Using WC in Elk 10.4.9, I calculate the band gap of one candidate at a time, looking among 10 crystals that contain gallium for a value of 0.4 eV within 0.1 eV. The crystal structures were relaxed beforehand with PBEsol.

The mean atomic mass is already known for each candidate, as listed below.

```
candidate   structure  mean atomic mass (u)
Al2GaAs3         P3m1                 58.08
Al2GaP3          P3m1                 36.10
GaPb2SbO6      P4/mmm                 70.19
YGaN2            R-3m                 46.66
LiGa3      Cu3Au type                 54.03
LiGaCdPt        F-43m                 96.04
GaCuSn           I4mm                 83.99
V3Ga            Pm-3n                 55.64
Al2GaSb3         P3m1                 81.49
LiGaAgPt        F-43m                 94.90
```

Within crystals that contain gallium, earlier results link a higher mean atomic mass to a smaller band gap in most cases. I let this steer the search. I start with GaPb2SbO6, which gives 0.7 eV. The result is above the target. Next is Al2GaSb3, whose mean atomic mass is higher at 81.49 u. It gives 0.4 eV. The search ends with Al2GaSb3, at 0.4 eV, after two runs.